Exercise: search 13 crystals that contain selenium for a Debye temperature of 253.50 K. The tolerance is 4.00 K. We calculate one candidate at a time with PET-OMAD-S in UPET. The table below gives the known mean atomic mass of every candidate.

| candidate | structure | mean atomic mass (u) |
|---|---|---|
| CsLaSe2 | R-3m | 107.4 |
| TiSn3Se4S4 | C2/m | 70.7 |
| Mg5Se4S | Immm | 46.9 |
| ZnCdSe2 | Cm | 83.9 |
| MgZn3Se4 | Cc | 67.0 |
| YTaSe4 | P2/c | 97.6 |
| LiBi6Se8 | R-3 | 126.2 |
| Na2Pd3Se4 | Fddd | 75.7 |
| Bi2SeO2 | I4/mmm | 105.8 |
| Y2MgSe4 | spinel | 74.0 |
| SnPb3Se4 | Pm-3m | 132.0 |
| Pb5SeS4 | I4/mmm | 124.3 |
| CdSn2Se2S | P3m1 | 90.0 |

We can use a trend found in earlier results for crystals that contain selenium. In these crystals, the Debye temperature is mostly lower where the mean atomic mass is higher. That guides our choice.

We start with TiSn3Se4S4. The calculation gives 245.07 K. The result falls short of the target. The next candidate should have a lower mean atomic mass. We take MgZn3Se4, whose mean atomic mass is 67.0 u, and obtain 252.50 K. The result agrees with the target 253.50 K within the tolerance. The search ends with this crystal after two runs.